We searched 12 crystals that contain antimony for one with a band gap of 0.80 eV, within 0.05 eV, calculating the band gap of each candidate in turn with HSE06@PBE in GPAW 26.7.0. All structures used here had first been relaxed with PBEsol. The following table lists the mean atomic mass, already known for each candidate.

```
candidate     structure  mean atomic mass (u)
NaMgSb           P4/nmm                    56
Al2In3SbP4           Cm                    64
LiSbS3              R3c                    45
NaTlSb2Se4         C2/m                    98
Li2TaSbO6           R-3                    41
AuSbSeS             R3m                   107
B2SbAs            P-4m2                    55
Rb2LuYMg8Sb8       C2/m                    80
CaMg2SbAs          P3m1                    57
NaSbO3           P4/mbm                    39
AlCdSbS4            I-4                    56
Al4SbAs3             Cm                    57
```

Earlier results for crystals that contain antimony showed that those with a higher mean atomic mass mostly had a smaller band gap, and this guided the choice of candidates.

Al2In3SbP4 was taken first, and its band gap came out at 1.06 eV. Because the last result was too high, Rb2LuYMg8Sb8, with a higher mean atomic mass of 80 u, was calculated next and gave 0.81 eV. That result matched 0.80 eV within the tolerance, so the search stopped after two runs.